We want the pressure at which InAlSb2 (P-4m2) has a density of 5.515 g/cm³, to within 0.030 g/cm³, and we find it with LDA calculations in CP2K. Runs are possible at 0, 2, 4 and 8 GPa, and at no other settings.

At 0 GPa, the first calculation comes out at 5.176 g/cm³.

The value so far is too low. Since pressure raises the density, the next setting to try is 2 GPa, which gives 5.365 g/cm³.

A straight line through the last two runs reaches the target at about 3.6 GPa. The nearest available setting is 4 GPa, which gives 5.534 g/cm³.

That is within the tolerance, so the search ends here after three runs.

The following table gathers the runs from start to finish, in the order they were made.

| pressure (GPa) | density (g/cm³) |
|---|---|
| 0 | 5.176 |
| 2 | 5.365 |
| 4 | 5.534 |